Which of the 11 crystals of space group P6/mmm has a density of states near the Fermi level of 0.245 states/eV per atom, to within 0.020 states/eV per atom? The density of states near the Fermi level is calculated for one candidate at a time with PBE in CP2K 2026.2. The geometries used here were obtained from an earlier relaxation with PBEsol.

The candidates, with their known values of mean atomic mass, are as follows.

```
candidate  mean atomic mass (u)
LaPd5                       112
LaPt5                       186
TiP2                         37
LaNi5                        72
LaZn5                        78
YRu3Sn2                     105
CaZn2                        57
Mg2WB6                       33
LuCo3Ag2                     95
TaB2                         68
CaPd5                        95
```

Among crystals of space group P6/mmm, a higher mean atomic mass has mostly gone with a higher density of states near the Fermi level in earlier results. The search uses this to decide which candidate to try.

1. The first candidate is TiP2, with a calculated density of states near the Fermi level of 0.776 states/eV per atom.
2. Too high. The next choice is Mg2WB6, whose mean atomic mass of 33 u is lower, and it yields 0.248 states/eV per atom.

This crystal meets the target of 0.245 states/eV per atom, which concludes the search after two runs.